Which of 14 crystals of space group P4/mmm that contain oxygen has a bulk modulus of 70 GPa, within 4 GPa? To answer this, candidates are calculated one after another using SevenNet-l3i5 in SevenNet 0.13.0.

The candidates and their formation energy, as obtained in earlier calculations, are tabulated below.

```
candidate  formation energy (eV/atom)
YCd4SbO4                        -1.23
Sr2ZrTiO6                       -3.15
Ba2ZrTiO6                       -3.15
Ba2NbBiO6                       -2.30
Ba2HfGeO6                       -2.73
Mg2ZrTiO6                       -2.43
Ca6SiSnO2                       -1.55
NaYSn2O6                        -1.98
Sr2NbSbO6                       -2.32
YCd4AsO4                        -1.26
Ca2TaAlO6                       -2.99
SrNb2PbO6                       -2.35
Ca2ZrTiO6                       -3.05
BaSn2PbO6                       -1.76
```

In earlier work on crystals of space group P4/mmm that contain oxygen, those with a higher formation energy were mostly found to have a lower bulk modulus. Candidates are picked with this in mind.

The search starts with Ba2ZrTiO6, which gives 155 GPa.

The result lies above the target. The next choice, BaSn2PbO6, has a higher formation energy of -1.76 eV/atom and gives 140 GPa.

This is too high, so a crystal with a higher formation energy comes next: YCd4SbO4, whose formation energy is -1.23 eV/atom. It gives 70 GPa.

This meets the target of 70 GPa to within tolerance, and the search among the crystals ends.